Among 16 crystals of space group R-3c, one with a volume per atom of 35.28 Å³ within 0.90 Å³ is sought. Each candidate is calculated separately using PBE in VASP 6.6.1. Each candidate is listed below with its known mean atomic mass.

```
candidate,mean atomic mass (u)
Ba3SmCrTe6,125
HoGa7Ni3,75
Ag3BO3,55
Ag3BS3,62
Ag3BSe3,82
Dy2Tl3Ni6,117
LiBiO3,53
LiTaO3,47
Cs4BaBr6,104
InF3,43
PrTiO3,47
Rh2S3,60
Rb4PbCl6,69
Rb3AgO2,66
SmCo3P7,49
Ba3DyCrS6,74
```

For crystals of space group R-3c, earlier results indicate that the volume per atom is mostly larger when the mean atomic mass is higher. This rule guided the next choice.

The first calculation is for HoGa7Ni3 and gives 15.77 Å³. The value is below the target, and Ba3SmCrTe6, with a higher mean atomic mass of 125 u, is tried next. It gives 35.74 Å³. With this result the search is complete: this crystal is the one required.